Which of 9 crystals that contain gallium reaches a band gap of 2.1 eV, within 0.1 eV? Candidates are calculated one after another with r2SCAN+rVV10 in VASP 6.6.1. Geometries come from an earlier relaxation with PBEsol. The candidates, with their known mean atomic mass:

| candidate | mean atomic mass (u) |
|---|---|
| Al2GaInN4 (P-42m) | 36.8 |
| ScGa3O6 (R-3) | 35.0 |
| Sc2Al4GaBN8 (I-4m2) | 24.4 |
| GaInO3 (P6_3/mmc) | 46.5 |
| GaAgSeS (Cc) | 72.2 |
| Ga4InBi3P2 (R3m) | 108.3 |
| YAlGaN3 (Cc) | 37.9 |
| Y6ScGaN8 (C2/m) | 47.5 |
| TaGaPb2N4 (P4mm) | 90.1 |

Earlier results for crystals that contain gallium mostly pair a higher mean atomic mass with a smaller band gap. The next candidate is chosen on that basis. The first candidate is Al2GaInN4, with a band gap of 2.4 eV. To bring the value down, GaInO3 (mean atomic mass 46.5 u, so higher) is tried: 2.1 eV. With this result inside the tolerance, this crystal is the answer. The search ends.